Locating the thickness of a film with (001) faces at which Ta2O5 (C2/c) attains a given mean nearest-neighbour distance

Using PBEsol in VASP, we determined the thickness of a film with (001) faces required for the mean nearest-neighbour distance of Ta2O5 (C2/c) to equal 1.83 Å within 0.01 Å. Runs are available at 5.4, 8, 10.7 and 13.4 Å and at no other settings.

The first run was performed at 8 Å and gave 1.85 Å. The value is too high, and one point alone does not indicate the direction of the trend. A second run at 13.4 Å gave 1.88 Å. The value departed further from the target, so the search was reversed and a calculation at 5.4 Å gave 1.83 Å. With this value inside the tolerance, the search was concluded.

A complete record of these runs, given in the order in which they were performed, appears in the table below.

| thickness (Å) | mean nearest-neighbour distance (Å) |
|---|---|
| 8 | 1.85 |
| 13.4 | 1.88 |
| 5.4 | 1.83 |